In this exercise, the mean nearest-neighbour distance of 11 crystals that contain chromium is calculated one candidate at a time, using PBEsol in VASP, until one comes within 0.0300 Å of 2.7176 Å. The table below lists the mean atomic mass of each candidate, which is already known.

\begin{tabular}{lrr}
\hline
candidate & structure & mean atomic mass (u) \\
\hline
CaCr2AsP & I4mm & 50 \\
TiTa2Cr2C5 & I4/mmm & 57 \\
Cr2SbCl & R-3m & 65 \\
Cr3AlN & Pm-3m & 39 \\
GdCr2Ge2 & I4/mmm & 81 \\
V2CrAu & P4/mmm & 88 \\
ZrCrN2 & P-6 & 43 \\
CrGe & zinc blende & 62 \\
Cr2Pd3Pt3 & Fmmm & 126 \\
ZnCrSe2 & P3m1 & 69 \\
Cr6As5P & R32 & 60 \\
\hline
\end{tabular}

Among crystals that contain chromium, a higher mean atomic mass has mostly gone with a larger mean nearest-neighbour distance in earlier results. This helps us decide which candidate to try.

First, Cr6As5P is calculated, giving a mean nearest-neighbour distance of 2.3942 Å.

The result is below the target, so we move to a crystal with a higher mean atomic mass. We choose V2CrAu (88 u), which gives 2.5374 Å.

A straight line through the last two results puts the target at a mean atomic mass of about 123 u. Of the remaining candidates, Cr2Pd3Pt3 comes nearest (126 u), and it gives 2.7173 Å.

This is the crystal we were looking for, so the search stops here.